**Screening crystals of space group I-4m2 by maximum zone-centre phonon frequency without LO shift**

Among 15 crystals of space group I-4m2, one with a maximum zone-centre phonon frequency without LO shift of 418 cm⁻¹, within 10 cm⁻¹, is sought. Each candidate gets a separate PBE calculation in the unnamed code.

The mean nearest-neighbour distance of every candidate is known from earlier calculations:

\begin{tabular}{lr}
\hline
candidate & mean nearest-neighbour distance (Å) \\
\hline
Al3As2P & 2.44 \\
In3As2P & 2.64 \\
In3AsP2 & 2.60 \\
AlGa4As5 & 2.48 \\
PbBi2Te4 & 3.14 \\
ZnSn & 2.84 \\
In5BiSb4 & 2.89 \\
Ga5BiSb4 & 2.70 \\
ZnCd2Se2S & 2.54 \\
GaIn4P5 & 2.53 \\
Si9C & 2.26 \\
Si9Sn & 2.40 \\
GaIn4Sb3As2 & 2.74 \\
Al5BiSb4 & 2.71 \\
Tl5BiSb4 & 2.95 \\
\hline
\end{tabular}

Within crystals of space group I-4m2, earlier results indicate that the maximum zone-centre phonon frequency without LO shift is mostly lower where the mean nearest-neighbour distance is larger. This guides which candidate comes next.

1. The first candidate is Tl5BiSb4, with a maximum zone-centre phonon frequency without LO shift of 129 cm⁻¹.
2. Too low, so the search moves to a smaller mean nearest-neighbour distance and takes Al3As2P (2.44 Å), which yields 416 cm⁻¹.

The search ends here. This crystal meets the target of 418 cm⁻¹.